Goal: a lattice parameter a of 6.5371 Å for ScInSi2O7 (C2), within 0.0080 Å, by adjusting the pressure. Calculations: PBEsol, CP2K. I have 0, 3, 6 and 12 GPa to choose from when setting up runs, and nothing in between.

Starting at 0 GPa, I get 6.6098 Å. The result so far is too high. Since pressure usually shortens the lattice parameters, I moved to 3 GPa, which gives 6.5795 Å. By a straight line through the two latest results the target lies at about 7.2 GPa. At 6 GPa, the closest available, I get 6.5537 Å. Not far enough yet, so the next run is further along at 12 GPa, which gives 6.5125 Å. The two neighbouring settings 6 GPa and 12 GPa enclose the target of 6.5371 Å, but both results miss it by more than the tolerance. The best I have is 6 GPa, which gives 6.5537 Å. By linear interpolation, the target would sit at about 8.4 GPa.